This section searches for the thickness of a film with (001) faces that brings the band gap of LiAlO2 (P4_12_12) to 3.814 eV, to within 0.020 eV, using PBE calculations in Quantum ESPRESSO. The crystal structures had been relaxed with PBEsol before these calculations. Runs are possible at 4.7, 7.8, 11 and 14.1 Å, and not at any setting in between.

The first run, at 14.1 Å, gives 3.942 eV. The first run used a setting at one end of the available range, and its result was too high. Only settings on one side of it remain, so the next run uses 7.8 Å, which gives 3.811 eV. Since this falls within the tolerance, the search is complete after two runs.